Among 8 films that contain indium, we seek one whose surface energy is 0.613 J/m², within 0.010 J/m². Calculations with LDA in CP2K check the candidates one at a time.

Earlier calculations supply one number per candidate: its mean nearest-neighbour distance. The table gives these numbers.

| candidate | crystal structure | film | mean nearest-neighbour distance (Å) |
|---|---|---|---|
| GaInSbN(11-20) | R3m | 5.8 Å | 2.12 |
| AlGaInN3(001) | P2_1 | 9.8 Å | 1.89 |
| AlIn2SbP2(010) | Imm2 | 8.6 Å | 2.50 |
| GaInP2(11-20) | R3m | 7.9 Å | 2.30 |
| InAgSe2(11-20) | P3m1 | 6.4 Å | 2.54 |
| In2Ni3Bi2(001) | C2/m | 5.1 Å | 2.50 |
| In2AsP(11-20) | P3m1 | 8.4 Å | 2.53 |
| In3SbAsP(100) | Imm2 | 8.6 Å | 2.60 |

Earlier results give a useful hint, at least for films that contain indium. The mean nearest-neighbour distances and surface energies mostly move in opposite directions. So a candidate with a larger mean nearest-neighbour distance likely has a lower surface energy.

1. The search begins with AlIn2SbP2(010). The calculation gives 0.741 J/m².
2. The result is above the target. We turn to a crystal with a larger mean nearest-neighbour distance: In2AsP(11-20), at 2.53 Å. Its result is 0.615 J/m².

That is close enough to 0.613 J/m². The search among the crystals ends here.